We sought the shear strain between [11-20] and [1-100] at which the mean nearest-neighbour distance of KNbO3 (R3m) reaches 2.061 Å, within 0.001 Å. The mean nearest-neighbour distance was calculated with PBEsol in VASP 6.6.1. Only 0, +1.5, +3 and +4.5 % are available as settings for the runs.

A first calculation at 0 % yields 2.073 Å. The first run, at one end of the range of settings, gave a value above the target. All remaining settings lay on one side of it. We therefore ran +3 % next, which gave 2.064 Å. The linear estimate is +4.0 %. The nearest setting we can use is +4.5 %. It gives 2.062 Å. The target was 2.061 Å, and this result is within the tolerance. The search ended after three runs.